# Which of the point defects in crystals that contain oxygen has the wanted change in volume per atom

The aim is to find, among 11 point defects in crystals that contain oxygen, one with a change in volume per atom of 3.2 %, within a tolerance of 0.2 %. The calculations use r2SCAN in the unnamed code and are done one candidate at a time.

The distance to the site's neighbours of each candidate is known from earlier calculations and is listed below.

```
candidate   crystal structure                      defect  mean distance to neighbours (Å)
Al2O3                    C2/m  Cd-doped, cell of 40 atoms                           2.0556
Ta2O5                    Cmmm  Na-doped, cell of 28 atoms                           2.3038
LaCuO2                   R-3m   H-doped, cell of 32 atoms                           1.4969
Ba3SrTa2O9             P6_3/m  Se-doped, cell of 30 atoms                           2.8041
CaSc2O4                  Cmcm  In-doped, cell of 42 atoms                           2.2814
LiNbO3                    R3c  Re-doped, cell of 40 atoms                           1.9615
MnSnO3                    R-3  Cr-doped, cell of 40 atoms                           2.0043
ZnSnO3                    R-3                    7.14% Ta                           2.0066
Ga2O3                    R-3c                     16.7% N                           2.0465
ZrTi2Pb3O9               Cmm2  Al-doped, cell of 30 atoms                           1.7961
La2MgHfO6              P2_1/c                     4.17% N                           2.3328
```

Earlier results for point defects in crystals that contain oxygen show that those with a larger distance to the site's neighbours mostly have a larger change in volume per atom. This guides the choice of the next candidate. We start with Ga2O3 with 16.7% N. Its change in volume per atom is 2.2 %. Since the value falls short of the target, In-doped CaSc2O4 was taken next because of its larger distance to the site's neighbours of 2.2814 Å. The result is -0.8 %. In-doped CaSc2O4 moves the result away from the target, against what its distance to the site's neighbours would suggest. The search continues with this in mind. Since the value falls short of the target, La2MgHfO6 with 4.17% N was taken next because of its larger distance to the site's neighbours of 2.3328 Å. The result is 0.5 %. The value lies below the target. The next candidate, Se-doped Ba3SrTa2O9, has a larger distance to the site's neighbours of 2.8041 Å and yields 3.2 %. This is the crystal we were looking for, and the search ends here.